The aim here is to find the pressure at which the lattice parameter a of Ti3VO8 (P-4m2) comes to 3.8062 Å, within 0.0010 Å. Each step is an RPBE calculation run in SIESTA. Calculations are available only at 0, 2.5, 5 and 7.5 GPa, so the answer has to be one of these settings.

The search opens with a run at 7.5 GPa, which gives 3.7839 Å.

Because pressure usually shortens the lattice parameters and the current value is too low, the search moves to 2.5 GPa. The result there is 3.7981 Å.

Drawing a straight line through the last two results, we expect the target near −0.4 GPa. We therefore run at 0 GPa, the closest available setting, and obtain 3.8068 Å.

We have thus reached 3.8062 Å within the tolerance, and the search finishes here.